In this example we have 9 films with (010) faces and want to find one whose ionisation energy is 4.1 eV, within 0.1 eV. The ionisation energy is calculated for one candidate at a time, using PBE in SIESTA. The structures used here were not relaxed with the same method but had been relaxed beforehand with PBEsol.

Before we start, it helps to look at what earlier calculations tell us. The following table gives the band gap for each candidate.

| candidate | crystal structure | film | band gap (eV) |
|---|---|---|---|
| HfO2(010) | P2_1/c | 7.8 Å | 2.228 |
| Ga5SbAs4(010) | Cm | 8.1 Å | 0.982 |
| Al3In2As4P(010) | Imm2 | 8.2 Å | 1.009 |
| AlIn2Cu3O6(010) | C2/m | 4.7 Å | 0.329 |
| YTlBr4(010) | Cmmm | 15.7 Å | 2.767 |
| AlGa4SbAs4(010) | Cm | 6.1 Å | 0.166 |
| AlIn4Sb2P3(010) | R3m | 8.6 Å | 1.098 |
| Zn2SeS(010) | Cm | 9.7 Å | 2.509 |
| YTaO4(010) | P2/c | 16.3 Å | 4.090 |

To choose among the candidates, we rely on earlier results for films with (010) faces. In those, a larger band gap has mostly been accompanied by a higher ionisation energy. The first candidate is YTaO4(010), and the calculation gives an ionisation energy of 7.4 eV. The result is too high. Following our rule, we turn to AlIn2Cu3O6(010), which has a smaller band gap of 0.329 eV, and obtain 4.1 eV. That is close enough to 4.1 eV, which makes this crystal the one we wanted. We needed two runs to find it.